### Finding the pressure that gives Ti (fcc) the mean nearest-neighbour distance we want

We want the pressure at which the mean nearest-neighbour distance of Ti (fcc) reaches 2.781 Å, within 0.004 Å, and we find it with LDA calculations in CP2K. The settings we can actually compute are 0, 4, 8 and 12 GPa, and that is the full list.

Our first try is at 0 GPa, and it comes out at 2.835 Å.

Right now we are too high. Here the physics helps: pressure usually brings the atoms closer together. That points us to 8 GPa, which gives 2.781 Å. We now hit 2.781 Å within the tolerance, which finishes the search after two runs.